The target is a mean nearest-neighbour distance of 2.4053 Å ± 0.0050 Å for TiCdCl6 (single layer). The share of Cl replaced by Br is varied and each setting is evaluated with AM05 in SIESTA. Calculations are available only at the following settings: 0, 16.7, 50, 83.3 and 100 %.

Starting at 83.3 %, the calculation returns 2.4994 Å. The result is above the target. A single run does not indicate the direction, so 16.7 % is tested next, giving 2.4046 Å.

This agrees with the target within the tolerance. The search ends after two runs. Interpolation between runs gives exactly 2.4053 Å at about 17.2 %.